This entry seeks the biaxial strain in the (0001) plane at which Ir (hcp) has a density of 22.03 g/cm³. A deviation of 0.04 g/cm³ is accepted. The runs use PBE in CP2K. Runs are available only at the following settings: -3, -2, -1 and 0 %.

A first calculation at -2 % yields 22.57 g/cm³.

The result up to now is too high. The relevant fact is that stretching a crystal usually lowers its density. This points toward 0 %. At 0 % the value is 22.02 g/cm³. The result matches the target of 22.03 g/cm³ within the tolerance. The search stops after two runs.